NbSeS (single layer): setting the lattice parameter a by share of Se replaced by Te

The question is which share of Se replaced by Te brings the lattice parameter a of NbSeS (single layer) to 3.423 Å, within 0.006 Å. Calculations with PBEsol in the unnamed code answer it. The set of possible settings is limited to 0, 33.3, 66.7 and 100 %.

First setting: 33.3 %. Result: 3.392 Å.

This undershoots the target. A second setting, 100 %, tests the direction. The result is 3.476 Å.

A straight line through the last two results points to roughly 58 %. The next run uses 66.7 %, the nearest setting. It yields 3.426 Å.

This matches the target within the tolerance. The search ends here.